## A prescribed volume per atom for KCuH3 (I4/mcm) and the biaxial strain in the (001) plane required to reach it

The following question is considered: at which biaxial strain in the (001) plane is a volume per atom of 12.5 Å³ obtained for KCuH3 (I4/mcm), within 0.1 Å³? It is answered by calculations with PBE in VASP 6.6.1. The settings open to calculation are restricted to -1.5, 0, +1.5 and +3 %.

The starting point is 0 %, for which 12.2 Å³ is found. The value obtained so far is too low. Since stretching a crystal usually gives it more volume, the next run is made at +3 %, which gives 12.8 Å³.

A straight line drawn through the last two points meets the target at about +1.5 %. The next run is carried out at the nearest available setting, +1.5 %, with the result 12.5 Å³. The tolerance is thereby met, and no further runs are needed.